We determine, through calculations with rVV10 in VASP, the pressure at which the change in volume per atom of Ga2B2AsN3 (Pmm2) equals -3.35 % within 0.30 %. Only the settings 1, 2, 3 and 4 GPa were available for the calculations, and any answer must be drawn from them.

A first calculation at 4 GPa gives -9.82 %. With the first run at a limit of the range and its value too low, the search could move in one direction only. It turned next to 2 GPa, and the result was -5.89 %. A linear estimate from the last two runs points to about 0.7 GPa, so we run at 1 GPa, the closest available setting, and obtain -3.35 %. This meets the target of -3.35 % within the tolerance, and the search stops.